Search for a target basal-plane lattice thermal conductivity at 300 K among crystals of four elements

Calculations with PBEsol in the unnamed plane-wave code are used to identify, among 12 crystals of four elements, a crystal with a basal-plane lattice thermal conductivity at 300 K of 18.99 W/(m K), within 0.80 W/(m K). Candidates are taken one at a time. Values of transverse speed of sound from earlier calculations are available for all candidates and are given below.

| candidate | transverse speed of sound (km/s) |
|---|---|
| Ga5SbAsP3 (R3m) | 2.9 |
| Zn5Cd2Te6S (R3m) | 1.9 |
| Zn2SiGeSb4 (I-4) | 2.4 |
| In5SbAsP3 (R3m) | 2.3 |
| Al5SbAsP3 (R3m) | 3.6 |
| Ga4In2Sb3As3 (P3m1) | 2.3 |
| MgCd3Te2Se2 (P3m1) | 1.6 |
| Zn5Te2Se2S (R3m) | 2.2 |
| ZnCd4Te3Se2 (R3m) | 1.7 |
| Ba3Zr2TiO9 (P-3m1) | 4.0 |
| Mg2AlAgSe4 (I-42m) | 2.0 |
| AlIn4As2P3 (R3m) | 2.6 |

Previous results for crystals of four elements show transverse speed of sound and basal-plane lattice thermal conductivity at 300 K rising together in most cases, those with a higher transverse speed of sound having a higher basal-plane lattice thermal conductivity at 300 K. This was used to direct the search.

For the first candidate, Al5SbAsP3, the basal-plane lattice thermal conductivity at 300 K comes out as 28.95 W/(m K). To lower the result, a candidate with a lower transverse speed of sound is selected: AlIn4As2P3 (2.6 km/s), giving 18.46 W/(m K). As the result lies within the tolerance, the search ended with this crystal.